**The change in volume per atom as a search criterion across yttrium-doped crystals**

Target: a change in volume per atom of 3.7 %, within 0.2 %. Candidates: 12 yttrium-doped crystals. Method: PET-OMat-S in UPET, one candidate per run.

Earlier calculations provide the following values of distance to the site's neighbours.

| candidate | crystal structure | defect | mean distance to neighbours (Å) |
|---|---|---|---|
| LuF3 | P-3m1 | Y-doped, cell of 36 atoms | 2.2838 |
| SrCaF4 | P4/mmm | Y-doped, cell of 24 atoms | 2.3460 |
| Al2SiO5 | Pnma | Y-doped, cell of 32 atoms | 2.1966 |
| Hf4BiAsP2 | P-6m2 | Y-doped, cell of 32 atoms | 2.6681 |
| La3NbO7 | Pnma | Y-doped, cell of 44 atoms | 2.3455 |
| LaAu | Cmcm | Y-doped, cell of 24 atoms | 3.1354 |
| Sc2GaIn3N6 | P4mm | Y-doped, cell of 48 atoms | 2.3845 |
| LaCeRu4 | F-43m | Y-doped, cell of 24 atoms | 3.1834 |
| ZrO2 | P4_2/nmc | Y-doped, cell of 24 atoms | 2.2807 |
| TiPtGe | half-Heusler | Y-doped, cell of 24 atoms | 2.7397 |
| RbLaS2 | R-3m | Y-doped, cell of 28 atoms | 2.8084 |
| LiNbO3 | R3c | Y-doped, cell of 40 atoms | 2.2409 |

The choice follows a trend from earlier results for yttrium-doped crystals: where the distance to the site's neighbours is larger, the change in volume per atom is mostly smaller.

1. The first candidate is Y-doped LaCeRu4. Its change in volume per atom comes out at 0.0 %.
2. Below the target, the search moves to a smaller distance to the site's neighbours and takes Y-doped Hf4BiAsP2 (2.6681 Å). This gives 1.2 %.
3. Since this is too low, a crystal with a smaller distance to the site's neighbours is taken next: Y-doped ZrO2, with a distance to the site's neighbours of 2.2807 Å, which gives 1.9 %.
4. Since the value is too low, we try Y-doped Al2SiO5. Its distance to the site's neighbours of 2.1966 Å is smaller. The result is 6.5 %.
5. The last two results suggest, by a linear estimate, a distance to the site's neighbours of about 2.2478 Å. Y-doped LiNbO3 is closest among those left, at 2.2409 Å. It yields 3.7 %.

Y-doped LiNbO3 gives 3.7 % and so meets the target of 3.7 % after five runs.